The lattice parameter c of YFeNi4 (P-6m2) versus the share of Ni replaced by Pt, and where it meets the target

To find the share of Ni replaced by Pt at which the lattice parameter c of YFeNi4 (P-6m2) comes to 4.0479 Å (within 0.0200 Å), I ran SevenNet-0 calculations in SevenNet. As for the grid, it covers 0, 25, 50, 75 and 100 % and nothing in between, since no other settings could be run.

First try: 100 %, which gives 4.3216 Å.

With the first run at the end of the range already too high, the search could only move one way. Running 50 % gave 4.0930 Å.

Since the change was in the right direction but too small, 25 % comes next, with 4.0510 Å.

With that, the target is met within tolerance and no further runs are needed.

Below is each run mentioned above, listed in the order it was made.

<table>
<tr><th>share replaced (%)</th><th>c (Å)</th></tr>
<tr><td>100</td><td>4.3216</td></tr>
<tr><td>50</td><td>4.0930</td></tr>
<tr><td>25</td><td>4.0510</td></tr>
</table>